We looked for a crystal among 11 crystals that contain tantalum whose elastic constant C12 is 97.4 GPa, with a tolerance of 6.0 GPa. Each candidate was calculated in turn with LDA in VASP.

Earlier calculations give us the formation energy of each candidate, listed in the following table.

```
candidate	structure	formation energy (eV/atom)
TaAlPb2O6	P4/mmm	-2.584
ScTaO4	I-4m2	-3.559
TaP	P-62m	-0.376
Na2TaNbO6	R3	-2.938
TaMnAlIr	F-43m	-0.604
Ba2TaFeO6	P4/mmm	-2.929
NaTaO2	P6_3/mmc	-2.605
Ta2VN3	P-6	-1.460
TaC	rock salt	-0.661
Ba2ScTaO6	P4/mmm	-3.541
Ta2VN3	R32	-1.556
```

Among crystals that contain tantalum, earlier results show that a higher elastic constant C12 is mostly found where the formation energy is higher. This guided our choice. We started with TaMnAlIr, which gives 181.9 GPa. This is higher than we want, so we went to TaAlPb2O6, whose formation energy of −2.584 eV/atom is lower. We get 117.2 GPa. A straight line through the last two results puts the target at a formation energy of about −3.190 eV/atom. Of the candidates left, Na2TaNbO6 comes nearest (−2.938 eV/atom), and it gives 86.6 GPa. From a straight line through the last two results, the target lies at a formation energy of about −2.813 eV/atom. The nearest candidate left is Ba2TaFeO6, with −2.929 eV/atom, giving 103.2 GPa. That is close enough, so this is the one.